Among 12 crystals of space group R3m, a crystal with a Young's modulus of 42.3 GPa within 5.0 GPa is sought. The candidates are calculated one after another with PET-OMat-S in UPET 0.3.1.

The volume per atom of each candidate, known from earlier calculations, is listed in the following table.

| candidate | volume per atom (Å³) |
|---|---|
| Al3Ga2Sb2As3 | 26.32 |
| AlCu3Pt | 13.37 |
| GaBP2 | 16.06 |
| DyLuZn17 | 15.97 |
| ZrCrSiC | 13.56 |
| Li3GaIn | 17.16 |
| Ga3In2P5 | 23.07 |
| Co2PtRuSi8 | 14.31 |
| Cs2MoBr3Cl3 | 35.67 |
| Sn4SeS7 | 24.67 |
| AlGa6P4N3 | 16.74 |
| TiCoNiSi3 | 13.77 |

The choice of candidates was guided by earlier results for crystals of space group R3m, according to which those with a larger volume per atom mostly show a lower Young's modulus.

For AlGa6P4N3, the first crystal calculated, the Young's modulus comes out as 138.8 GPa. The value is too high, and Al3Ga2Sb2As3, having a larger volume per atom of 26.32 Å³, is therefore examined. It gives 80.5 GPa. The result lies above the target. Accordingly, Cs2MoBr3Cl3, whose volume per atom of 35.67 Å³ is larger, is calculated next and gives 10.4 GPa. After three runs, the search was concluded without a match. A volume per atom between 26.32 Å³ and 35.67 Å³ is indicated for the sought crystal by the guiding rule and the data collected, but no untried candidate lies within that range. The nearest result was that of Cs2MoBr3Cl3, 10.4 GPa.